Calculations with r2SCAN in VASP are carried out on 9 crystals of space group Cmcm that contain bromine, one at a time, to find one with an effective hole mass of 0.31 mₑ, within 0.06 mₑ. The table below lists the previously calculated minimum direct gap for each of the candidates.

| candidate | minimum direct gap (eV) |
|---|---|
| CsCu2Br3 | 1.9 |
| TlCu2Br3 | 2.2 |
| NaBr | 4.6 |
| InBr | 1.6 |
| AgBr | 2.1 |
| WPb3BrClO5 | 3.0 |
| TlBr | 2.5 |
| NaBBr4 | 4.9 |
| Te6Br2O11 | 3.0 |

Previous calculations on crystals of space group Cmcm that contain bromine show a tendency for the effective hole mass to be larger when the minimum direct gap is larger. This tendency informs the choice of the next candidate. The first calculation is carried out for WPb3BrClO5 and yields an effective hole mass of 0.84 mₑ. Since the result exceeds the target, the next candidate should have a smaller minimum direct gap. AgBr, at 2.1 eV, is selected and yields 0.78 mₑ. Being above the target, this result points to a crystal with a smaller minimum direct gap. InBr, whose minimum direct gap is 1.6 eV, gives 0.32 mₑ. This crystal is therefore the one sought, and the search ends after three runs.